We look for the pressure that gives Ga4As3N (Cmmm) a lattice parameter b of 9.94 Å, to within 0.02 Å, using PBE in VASP 6.6.1. We can run the calculations only at 0, 4, 8 and 12 GPa.

At 0 GPa the calculation returns 10.45 Å.

The current value is too high. Because pressure usually shortens the lattice parameters, the search continues with 4 GPa and gets 10.14 Å.

Drawing a straight line through the last two points puts the target near 6.6 GPa. At 8 GPa, the nearest option, we obtain 10.01 Å.

We fit a straight line to the last two runs, which hits the target near 10.2 GPa. The run at 12 GPa, closest to that, gives 9.90 Å.

The available settings offer no match. 8 GPa and 12 GPa are neighbours whose results enclose 9.94 Å, and both miss it by more than the tolerance. The nearest is 12 GPa, which gives 9.90 Å, and a straight line between the results crosses the target near 10.5 GPa.